At which share of Ge replaced by Si does the lattice parameter b of ZnGeN2 (Pna2_1) come to 6.42 Å, within 0.01 Å? The following runs with PET-MAD-S 1.6 in UPET settle this. Runs are limited to 0, 25, 50, 75 and 100 %, and no other setting can be chosen.

The first run, at 75 %, gives 6.30 Å. Since the result is too low and a single point says nothing about the direction, we add a run at 50 %, which gives 6.34 Å. The result moved toward the target without reaching it, so the next run goes further, to 25 %, and gives 6.38 Å. We moved in the right direction but are not there yet. Going further, to 0 %, gives 6.42 Å. With that, the target is reached within the tolerance and the workflow stops.